For HfTi2NbO8 (Pmmm), I searched for the pressure that gives a density of 6.28 g/cm³, within 0.02 g/cm³. The runs used PBEsol in GPAW 26.7.0. Any run would have to use one of 0, 4, 8 and 16 GPa.

I started at 0 GPa. That gives 6.09 g/cm³. Right now the value is too low. Since pressure raises the density, I moved to 4 GPa. The value there is 6.19 g/cm³. The linear estimate from the last two runs is about 7.6 GPa. I used 8 GPa, the closest setting, and got 6.29 g/cm³. That is within the tolerance, so the search stops here.